Matching a chosen elastic constant C12 within crystals of space group P-3m1

The search covers 10 crystals of space group P-3m1, looking for an elastic constant C12 of 90.8 GPa give or take 4.0 GPa. Each candidate is calculated in turn, with PET-OMat-S in UPET. The volume per atom of every candidate is already known from earlier calculations. The values are these.

```
candidate,volume per atom (Å³)
Ti4BS2N,12.74
NbMnSb2,20.96
Ni2IrSi6,14.12
Zr2InS3,22.26
Hf3Fe6Sn2C,13.89
HgPd2Se3,21.98
Ga3Fe3Co4Ni2,11.80
CoNi3Si2,10.83
YInN2,13.89
Hf4BS2N,15.19
```

Among crystals of space group P-3m1, a larger volume per atom has mostly gone with a lower elastic constant C12 in earlier results. The search uses this as a guide, within crystals of space group P-3m1.

First candidate: CoNi3Si2. It gives 223.3 GPa.

That is too high, so next comes a crystal with a larger volume per atom: NbMnSb2, at 20.96 Å³. It gives 57.2 GPa.

Below the target, so the search moves to a smaller volume per atom. Hf4BS2N, with 15.19 Å³, gives 91.0 GPa.

The crystal matches the target of 90.8 GPa, so no further crystals need checking.